This section records a search for the share of Al replaced by Ga at which the density of BaAl2O4 (P6_322) equals 4.26 g/cm³ to within 0.05 g/cm³. All runs used SevenNet-0+D3(BJ) in SevenNet 0.13.0. My runs can be set up at 0, 25, 50, 75 and 100 % and nowhere else.

At 100 %, the first run gives 4.99 g/cm³. The first run was at an extreme setting and gave a value that was too high. Only settings on one side of it remain, so I continued with 75 %, which gives 4.76 g/cm³.

Taking the last two runs and joining them by a straight line gives about 21 % for the target. Running 25 %, the closest available, gives 4.27 g/cm³. I accepted this value, since it lies within the tolerance, and made no further runs.